The share of Al replaced by Au at which HfAl2 (cubic Laves) reaches a target lattice parameter a

The aim here is to find the share of Al replaced by Au that gives HfAl2 (cubic Laves) a lattice parameter a of 7.482 Å within 0.001 Å. All calculations were done with PBE in GPAW. Only 0, 3.12, 6.25 and 25 % can be used as settings.

The first run, at 0 %, gives 7.477 Å. The value from the first run, taken at an end of the range, was too low. The settings left to try all lie on the same side of it. Of these, 6.25 % is next, with a result of 7.482 Å. The value is within the tolerance, so the search was complete after two runs.